Calculations with LDA, run in CP2K, were used to find the strain along [001] under uniaxial stress that brings the minimum direct gap of Mg2C (antifluorite) to 1.93 eV, allowing a deviation of 0.01 eV. For this question the available runs cover -3.6, -2.4, -1.2 and 0 % only.

The opening run is made at −3.6 % and comes out at 2.09 eV. Too high at the extreme setting, so the next run moves inward. At −2.4 % the result is 2.04 eV. A straight line through the last two runs reaches the target at about +0.2 %. The nearest available setting is 0 %, which gives 1.94 eV. With this the result falls inside the tolerance, so no further runs are needed.